**PaRbF6 (Cmme): setting the band gap with the pressure**

The question here is at which pressure the band gap of PaRbF6 (Cmme) reaches 3.878 eV, within 0.007 eV. We answer it with rVV10 calculations in the unnamed code. The available settings are limited to 0, 2.5, 5 and 7.5 GPa.

We start at 0 GPa and get 3.900 eV. The value from the first run, made at one end of the range of settings, is too high. The remaining candidates all lie on one side of it. Taking 2.5 GPa next, we get 3.881 eV. The result falls within the tolerance, so the search is finished after two runs.